Finding the share of Ti replaced by Ga at which Ti (hcp) reaches a given lattice parameter c

The target is a lattice parameter c of 4.6298 Å for Ti (hcp), within 0.0009 Å, and the setting to find is the share of Ti replaced by Ga. The runs used HSE06 in the unnamed code. The setup allows runs at 0, 2.08, 3.12 and 5.56 % and at no other settings.

Run one, at 0 %: 4.6333 Å. With the first run at the limit of the range giving a value that was too high, every remaining setting lies on one side of it. Next in line was 2.08 %, which gave 4.6304 Å. 2.08 % gives 4.6304 Å, which meets the target. The search took two runs.